# Identifying a crystal with a specified Debye temperature among crystals of three elements

Among 14 crystals of three elements, a crystal is sought whose Debye temperature lies within 8.00 K of 212.56 K. The Debye temperature is obtained candidate by candidate from SevenNet-0 calculations in SevenNet. The table below gives the known mean atomic mass for every candidate.

| candidate | mean atomic mass (u) |
|---|---|
| ZrHf5C2 (C2) | 126 |
| Sn6Te5Se (C2/m) | 119 |
| ZnNiAg (P-62m) | 77 |
| PdPt3Si4 (P2_1/m) | 100 |
| Cu2AgSn (Amm2) | 88 |
| Zr2Hf2O (P4/mmm) | 111 |
| Ga2Ni2Sn (P4/mbm) | 75 |
| HfGeO4 (P2_1) | 53 |
| GeCO4 (P2) | 25 |
| ZrHf4Al3 (P-6m2) | 111 |
| NaBiO2 (R-3m) | 66 |
| Sc2Sn2O7 (C2/m) | 40 |
| LuNiSb (half-Heusler) | 118 |
| TiTaMo (I4mm) | 108 |

The choice among the candidates draws on earlier results for crystals of three elements, in which those with a higher mean atomic mass mostly have a lower Debye temperature.

1. The search started from HfGeO4, for which the calculated Debye temperature is 265.88 K.
2. Because the result is too high, a candidate with a higher mean atomic mass followed, namely Ga2Ni2Sn with 75 u. The calculated value is 216.23 K.

This identifies the crystal sought, and no further candidates need to be examined.